The aim is to find the share of Te replaced by S at which the lattice parameter a of ZnTe (zinc blende) reaches 5.5590 Å within 0.0400 Å. Each run uses PBEsol in VASP. Only the settings 0, 25, 50, 75 and 100 % are available for calculation.

At 50 %, the first run yields 5.7171 Å. Too high a value results. A second run at 0 % is made to find the direction and gives 6.0682 Å.

The last two runs, joined by a straight line, point to about 73 %. The closest available setting, 75 %, gives 5.5411 Å. The target is met within the tolerance. The search ends with this run.